We seek the biaxial strain in the (001) plane at which Sn4Te2Se3S2O (Pm) has a density of 5.632 g/cm³, to within 0.007 g/cm³. The answer comes from rev-vdW-DF2 calculations run in VASP 6.6.1. Runs can be carried out at 0, +0.8, +1.6 and +2.4 %, and at no other setting.

Starting at 0 %, the calculation returns 5.730 g/cm³. Because stretching a crystal usually lowers its density, the search can respond to a value that is too high in a definite way. It continues with +0.8 %. That run gives 5.680 g/cm³.

Fitting a straight line through the last two runs suggests about +1.57 %. At +1.6 %, the nearest available setting, the value is 5.635 g/cm³. This result is within the tolerance. No further run is needed.